### A search over strain along [110] under uniaxial stress for a chosen density of TaMoC2 (P4/mmm)

Calculations with AM05 in SIESTA 5.4.2 were used to determine at which strain along [110] under uniaxial stress the density of TaMoC2 (P4/mmm) came to 11.932 g/cm³, within 0.020 g/cm³. Runs were possible at -2, -1, 0, +1 and +2 % and at no intermediate or further settings.

Starting at 0 %, the first result was 11.849 g/cm³. Because stretching a crystal usually lowers its density, and the value obtained so far was too low, the appropriate next setting was -1 %. It gave 11.930 g/cm³. This met the target within the tolerance, which concluded the search.